### Search for a given change in volume per atom among strontium-doped crystals

Which of 12 strontium-doped crystals has a change in volume per atom of 2.46 %, within 0.10 %? Candidates are calculated one after another with PBEsol in VASP 6.6.1.

Below, the distance to the site's neighbours of each candidate is given as found in earlier calculations.

```
candidate   crystal structure                      defect  mean distance to neighbours (Å)
CaClF                  P4/nmm  Sr-doped, cell of 24 atoms                           2.4657
Ba2ZrSnO6              P4/mmm  Sr-doped, cell of 30 atoms                           2.9071
YZnCuP2                  P3m1  Sr-doped, cell of 30 atoms                           3.0991
Ba2TiPbO6               Fm-3m  Sr-doped, cell of 30 atoms                           2.8864
K4CdAs2                  R-3m  Sr-doped, cell of 28 atoms                           3.6759
KMgP                   P4/nmm  Sr-doped, cell of 24 atoms                           3.5084
YScInN3                  P3m1  Sr-doped, cell of 24 atoms                           2.4829
Rb2KAu3Sb2               R-3m  Sr-doped, cell of 32 atoms                           3.9779
KLiTa2O6                   R3  Sr-doped, cell of 40 atoms                           2.7504
BaAu5                  P6/mmm  Sr-doped, cell of 36 atoms                           3.5082
Sc3Al2N5                 C2/m  Sr-doped, cell of 30 atoms                           2.3809
CaMgC2N4                 C2/m  Sr-doped, cell of 32 atoms                           2.5127
```

For strontium-doped crystals, earlier results show that the change in volume per atom is mostly smaller where the distance to the site's neighbours is larger. This rule guides which candidate comes next.

For Sr-doped Sc3Al2N5, the first candidate, the calculation gives 3.84 %. With the result too high, Sr-doped Ba2TiPbO6 is chosen for its larger distance to the site's neighbours of 2.8864 Å. It returns -0.82 %. Linear estimate: a distance to the site's neighbours near 2.5306 Å. The closest remaining candidate is Sr-doped CaMgC2N4, at 2.5127 Å, with a result of 2.41 %. This is the crystal the search was looking for, found after three runs.